**Finding the biaxial strain in the (0001) plane that gives Si5Ge3 (P3m1) the right density**

This search looks for the biaxial strain in the (0001) plane that brings the density of Si5Ge3 (P3m1) to 3.607 g/cm³, to within 0.008 g/cm³, using Tersoff in LAMMPS 22 Jul 2025. Because runs can only be performed at -3, -2, -1 and 0 %, the question comes down to choosing among these settings.

A first calculation at −3 % yields 3.713 g/cm³.

So far the result is too high. Physics offers a guide here: stretching a crystal usually lowers its density. Following that hint, the next run uses −1 % and yields 3.604 g/cm³.

That falls inside the tolerance, which brings the search to a close.

To reach exactly 3.607 g/cm³, interpolation between the runs points to about −1.06 %.